To find a crystal among 11 crystals of three elements whose Debye temperature equals 598.37 K within 10.00 K, we calculated the Debye temperature candidate by candidate using PBE in the unnamed plane-wave code. For each candidate, the volume per atom obtained in earlier calculations is given in the table below.

```
candidate,volume per atom (Å³)
Al6As5P (Cm),23.030
SnPb6Se7 (I4/mmm),29.756
TaVC2 (P4/mmm),10.263
ScGaO3 (R-3c),11.921
Mg6TeSe5 (P3m1),28.093
FeCoNi2 (P4/mmm),11.096
In4PN3 (P-43m),18.378
Ti2CoSi (F-43m),13.639
Al2CoCu (Heusler),12.432
CuInS2 (Pmn2_1),21.997
Ga2MoO6 (P4_2/mnm),10.709
```

For crystals of three elements, a larger volume per atom has mostly been found alongside a lower Debye temperature in earlier results, which informed the order in which candidates were examined. The first candidate, ScGaO3, gives a Debye temperature of 564.93 K. This is below the target, so we turned to a crystal with a smaller volume per atom, namely TaVC2 (10.263 Å³), which gives 690.48 K. Going by a linear estimate through the last two results, the target lies at a volume per atom near 11.479 Å³. Among the remaining crystals, FeCoNi2 is closest with 11.096 Å³, and it gives 503.69 K. The value falls short of the target, and we therefore selected Ga2MoO6, whose volume per atom of 10.709 Å³ is smaller. Its calculation gives 595.74 K. This candidate is accordingly the crystal in question, which brought the search to an end.